The search covers 9 films that contain arsenic. The goal is an ionisation energy of 5.438 eV, within 0.020 eV. Each candidate is calculated in turn with PBE in VASP. Earlier calculations provide the mean nearest-neighbour distance of every candidate. The table shows them.

```
candidate,crystal structure,film,mean nearest-neighbour distance (Å)
AlGaSbAs(11-20),P3m1,4.2 Å,2.486
Al2Ga2InAs5(11-20),R3m,4.1 Å,2.448
MgSiAs2(010),Pna2_1,8.4 Å,2.401
PbSbAsO6(11-20),P312,5.2 Å,1.885
In2SbAs(11-20),P3m1,4.5 Å,2.677
Al2BiAs(11-20),R3m,4.3 Å,2.510
In5Sb4As(100),I-4m2,9.3 Å,2.805
AlGa3As2P2(010),Cm,4.0 Å,2.347
Al4InAs2P3(11-20),R3m,6.0 Å,2.395
```

The candidates are films that contain arsenic. In earlier results for such crystals, a larger mean nearest-neighbour distance mostly went with a lower ionisation energy. This rule guides the search.

Al2BiAs(11-20) goes first and gives 5.067 eV.

The value is too low. So the next pick is AlGa3As2P2(010), whose mean nearest-neighbour distance is smaller, at 2.347 Å. It gives 5.505 eV.

By a straight line through the last two results, the target lies near a mean nearest-neighbour distance of 2.372 Å. Al4InAs2P3(11-20) comes closest among the rest (2.395 Å) and gives 5.447 eV.

This crystal meets the target of 5.438 eV. The search stops here.